**Strain along [0001] under uniaxial stress as a route to a target Fermi velocity in CuSn (NiAs type)**

The question here is the strain along [0001] under uniaxial stress at which CuSn (NiAs type) attains a Fermi velocity of 10.973 ×10⁵ m/s, within 0.010 ×10⁵ m/s, and it is answered by calculations with PBE in VASP 6.6.1. Runs could be performed at 0, +0.75, +1.5 and +2.25 % and at no other settings.

To begin with, a run at 0 % gives 11.075 ×10⁵ m/s. With the first run placed at the extreme end of the range and its result too high, the search could only move in one direction. +1.5 % was therefore tried next, giving 10.946 ×10⁵ m/s.

Next comes +0.75 %, between 0 % and +1.5 %, whose results enclose the target. It gives 11.009 ×10⁵ m/s. Although the results for +0.75 % and +1.5 % enclose the target of 10.973 ×10⁵ m/s, neither lies within the tolerance, and no setting between them is available. The nearer one, +1.5 %, gives 10.946 ×10⁵ m/s. Interpolating linearly suggests a setting of about +1.18 %.